Which share of S replaced by I gives CdZnS2 (P3m1) a maximum gap near the Fermi level of 1.32 eV, within 0.02 eV? Each run is a PBEsol calculation in VASP. Runs are limited to 0, 5.56, 12.5 and 25 %.

Run 1 at 12.5 % yields 1.12 eV. Too low. One run does not show which way to go, so a second run is made at 25 %: 0.83 eV. On a straight line through the last two runs, the target falls at about 3.9 %. The run at 5.56 %, closest to that, gives 1.28 eV. Right direction, not far enough. Next at 0 %: 1.32 eV. This meets the target within the tolerance, and no further runs are needed.